The task is to find, among 13 films with (11-20) faces, one whose ionisation energy equals 6.09 eV within 0.10 eV. Calculations with r2SCAN in VASP 6.6.1 are done one candidate at a time.

The band gap of each candidate is known from earlier calculations. The values are listed below.

| candidate | crystal structure | film | band gap (eV) |
|---|---|---|---|
| Al5As3P2(11-20) | R3m | 4.0 Å | 2.5 |
| CaSb2O6(11-20) | P-31m | 8.0 Å | 2.3 |
| Na2PdC2(11-20) | P-3m1 | 4.5 Å | 1.5 |
| Zn3Te2Se(11-20) | P3m1 | 6.4 Å | 2.1 |
| Si3Sn(11-20) | P3m1 | 8.0 Å, H-capped | 1.8 |
| ZnSiO3(11-20) | R3m | 7.8 Å | 3.4 |
| Mg4Se3S(11-20) | P-6m2 | 6.7 Å | 2.9 |
| CaZn2P2(11-20) | P-3m1 | 4.0 Å | 2.0 |
| GaCuO2(11-20) | R-3m | 7.4 Å | 0.9 |
| InSb(11-20) | wurtzite | 6.9 Å | 0.9 |
| Ga3In2SbAs4(11-20) | R3m | 6.3 Å | 0.6 |
| TiSiC2(11-20) | P3m1 | 4.9 Å | 0.6 |
| Al2AsP(11-20) | R3m | 5.9 Å | 0.6 |

The choice is guided by a trend. For films with (11-20) faces, those with a larger band gap mostly show a higher ionisation energy.

The starting candidate is TiSiC2(11-20). The value obtained is 4.29 eV. This is too low. The next candidate should have a larger band gap. We take Zn3Te2Se(11-20), with a band gap of 2.1 eV. It gives 5.62 eV. A linear estimate from the last two results points to a band gap near 2.6 eV. The closest candidate left is Al5As3P2(11-20), with 2.5 eV. Its value is 6.09 eV. With this result the target is met. The search ends here.